### Finding the share of Ca replaced by Ag at which Ca (fcc) reaches a target volume per atom

Finding the share of Ca replaced by Ag at which the volume per atom of Ca (fcc) is 42.6 Å³, within 1.0 Å³, took several PBE calculations in VASP 6.6.1, which I describe below. Bear in mind that the calculations can be set up at 0, 25, 50, 75 and 100 % and at no other settings.

The first setting was 25 %, with a result of 32.4 Å³. The value was too low. A single run says nothing about the direction, so the second run went to 50 %, where the result was 25.8 Å³. Moving to the other side, to 0 %, was the next step, since the last one had gone the wrong way. The result there was 42.2 Å³. Since this lies within the tolerance, the search was complete after three runs.